For LaLuO3 (P3m1), we search for the strain along [0001] under uniaxial stress that brings the volume per atom to 14.59 Å³, accepting any result within 0.01 Å³. All runs use PBE in VASP. Runs are available at -1.6, -0.8, 0, +0.8 and +1.6 % and at no other settings.

At 0 %, the starting point, the calculation yields 14.71 Å³. The value obtained so far is too high. Since stretching a crystal usually gives it more volume, the next run uses −1.6 %, which gives 14.59 Å³. With this result inside the tolerance, we stop after two runs.